## The pressure needed for a chosen density in BiSbTe2O2 (Cmmm)

Target: a density of 7.435 g/cm³ for BiSbTe2O2 (Cmmm), with a tolerance of 0.030 g/cm³. We vary the pressure and calculate each case with PBE in VASP. Only 0, 1.5, 3, 4.5 and 6 GPa are possible settings for a run here.

The first calculation is at 1.5 GPa, and it gives 7.142 g/cm³. The current value is too low, and pressure raises the density. So the next run uses 3 GPa. The result is 7.287 g/cm³.

Drawing a line through the last two points puts the target near 4.5 GPa. We take 4.5 GPa, the closest option, and get 7.423 g/cm³. The result matches 7.435 g/cm³ within the tolerance, which ends the search after three runs.